**Determination of the biaxial strain in the (0001) plane at which Al2In3As5 (R3m) attains a prescribed volume per atom**

At which biaxial strain in the (0001) plane does the volume per atom of Al2In3As5 (R3m) come to 24.957 Å³, within 0.050 Å³? Calculations with PET-OMAD-S+D3(BJ), carried out in UPET, are used to answer this. A run may be performed at each of the settings -1, 0, +1 and +2 %, but at no other setting.

Starting at 0 %, the calculation gives 25.255 Å³. The result so far is too high, and since stretching a crystal usually gives it more volume, the setting -1 % is the appropriate next step. It gives 24.922 Å³. The result agrees with the target of 24.957 Å³ within the tolerance, so the search is complete after two runs.